# Search over thickness of a film with (010) faces for a target mean nearest-neighbour distance in LiBO2 (P2_1/c)

At which thickness of a film with (010) faces does the mean nearest-neighbour distance of LiBO2 (P2_1/c) come to 1.490 Å, within 0.001 Å? We answer this with PBEsol runs in VASP. The setup allows runs at 4.4, 6.6, 8.7 and 10.9 Å and at no other settings.

The run at 6.6 Å gives 1.486 Å.

Too low so far, and the direction is unclear from a single run. We add a run at 8.7 Å: 1.490 Å.

That is within the tolerance. The search takes two runs in total.